Goal: a density of states near the Fermi level of 0.759 states/eV per atom (tolerance 0.020 states/eV per atom) among 9 crystals of space group P-6m2 that contain hafnium. Method: PBEsol in VASP, one candidate per run.

The mean nearest-neighbour distance of each candidate is known from earlier calculations and is listed below.

| candidate | mean nearest-neighbour distance (Å) |
|---|---|
| HfNbNi6 | 2.49 |
| Zr3Hf2Pb | 3.10 |
| HfTaNi6 | 2.49 |
| ZrHfC2 | 2.31 |
| HfGaAs2F | 2.40 |
| ZrHf9 | 3.09 |
| HfTa2NbN4 | 2.20 |
| Hf2Mo2CN3 | 2.22 |
| HfVNi6 | 2.48 |

Among crystals of space group P-6m2 that contain hafnium, earlier results indicate that a larger mean nearest-neighbour distance usually comes with a higher density of states near the Fermi level. This tells me which candidate to try.

Starting candidate: ZrHfC2, result 0.138 states/eV per atom. Since the value falls short of the target, I took Zr3Hf2Pb, whose mean nearest-neighbour distance is larger at 3.10 Å. The result was 0.760 states/eV per atom. This crystal is the one I was looking for.